Which of 9 crystals of three elements has a band gap of 0.720 eV, to within 0.100 eV? We calculate the band gap one candidate at a time with r2SCAN in VASP 6.6.1. Structure relaxation had been done separately, with PBE.

Below, each candidate is shown with its mean atomic mass, which is known beforehand.

| candidate | mean atomic mass (u) |
|---|---|
| MnNi2Sn (Heusler) | 72.8 |
| LaAgAu (P-6m2) | 147.9 |
| HfTi3N4 (C2/m) | 47.3 |
| Cs2PbCl6 (Fm-3m) | 76.2 |
| InBN2 (R3m) | 38.4 |
| NaNbO3 (R3c) | 32.8 |
| Al3Cu3Ir2 (P-6m2) | 82.0 |
| ScAsO4 (I4_1/amd) | 30.6 |
| CaTiO3 (R3m) | 27.2 |

In earlier results for crystals of three elements, a higher mean atomic mass usually came with a smaller band gap. The search makes use of this.

1. First we calculate MnNi2Sn and obtain 0.000 eV.
2. We need a higher value, so we choose HfTi3N4 with its lower mean atomic mass of 47.3 u. It gives 0.000 eV.
3. That falls short. A crystal with a lower mean atomic mass is next, namely ScAsO4 at 30.6 u, giving 4.136 eV.
4. A straight line through the last two results puts the target at a mean atomic mass of about 44.4 u. Of the crystals left, InBN2 comes nearest, at 38.4 u, and gives 1.058 eV.

The search ends here without a match. Going by the results so far and the rule that guided the search, the crystal we want should have a mean atomic mass between 38.4 u and 47.3 u, but none of the candidates we have not yet tried falls in that range. The closest result was that of InBN2, at 1.058 eV.